## Matching a surface energy within films with (11-20) faces

Among 12 films with (11-20) faces, one with a surface energy of 2.73 J/m² (tolerance 0.09 J/m²) is wanted. Candidates are calculated singly with LDA in the unnamed code. The table lists the mean nearest-neighbour distance of each candidate, taken from earlier calculations.

| candidate | crystal structure | film | mean nearest-neighbour distance (Å) |
|---|---|---|---|
| ScInO3(11-20) | R-3 | 10.7 Å | 2.0269 |
| In2SiS(11-20) | R3m | 8.5 Å | 2.5325 |
| AlGaBiAs(11-20) | R3m | 12.6 Å | 2.5069 |
| SiGe2C(11-20) | R3m | 7.1 Å | 1.9935 |
| Al2Ga2As3P(11-20) | R3m | 9.8 Å | 2.3791 |
| WMo2C3(11-20) | P-6m2 | 8.6 Å | 2.1055 |
| CoPt(11-20) | R-3m | 9.3 Å | 2.4925 |
| Ga2BiAs(11-20) | R3m | 8.4 Å | 2.4955 |
| MgSnTeS(11-20) | R3m | 10.1 Å | 2.5864 |
| Al7Ga(11-20) | R-3m | 6.9 Å | 2.7356 |
| NaFeO2(11-20) | R-3m | 8.6 Å | 1.9483 |
| YTaC2(11-20) | R-3m | 9.7 Å | 2.1580 |

Among films with (11-20) faces, a larger mean nearest-neighbour distance has mostly gone with a lower surface energy in earlier results. The search uses this to pick candidates.

The first candidate is WMo2C3(11-20), with a surface energy of 4.08 J/m². That is too high, so a crystal with a larger mean nearest-neighbour distance comes next: Al2Ga2As3P(11-20), with a mean nearest-neighbour distance of 2.3791 Å. It gives 0.89 J/m². Joining the last two results by a straight line gives a mean nearest-neighbour distance of about 2.2213 Å. YTaC2(11-20), with 2.1580 Å, is nearest among those left and yields 2.79 J/m². This is the crystal the search was looking for.